## Mean nearest-neighbour distance across crystals that contain selenium: search for a target value

Using VASP 6.6.1 with PBE, candidates from 12 crystals that contain selenium are calculated one by one until one has a mean nearest-neighbour distance of 2.5391 Å within 0.0300 Å. For guidance, the known mean atomic mass of each candidate appears in the following table.

```
candidate,mean atomic mass (u)
Zn3GeTeSe2S (Pm),73
TiGeSn2Se8 (P-4),82
Zn3CdTe2SeS (Pmm2),84
MnZnTeSe (P3m1),82
Al2Ag2TeSe3 (C2),79
InAgSe (P4/mmm),101
HfTiSe4 (P-4m2),90
CaCuSeO (Pmmm),50
RbHgSe (Cmcm),122
Pb4Te2SeS (P3m1),149
Cu4SeS (Amm2),61
Zn5Cd5Se8S2 (Cm),79
```

Guiding the choice is a trend from earlier results for crystals that contain selenium: those with a higher mean atomic mass mostly have a larger mean nearest-neighbour distance.

First up: TiGeSn2Se8, with a mean nearest-neighbour distance of 2.4338 Å. With the value too low, HfTiSe4 is tried next for its higher mean atomic mass of 90 u. Result: 2.6276 Å. From the last two results, a straight line points to a mean atomic mass near 86 u. Running Zn3CdTe2SeS, at 84 u, gives 2.5203 Å. That matches the target of 2.5391 Å, so this is the crystal the search was looking for. Total: three runs.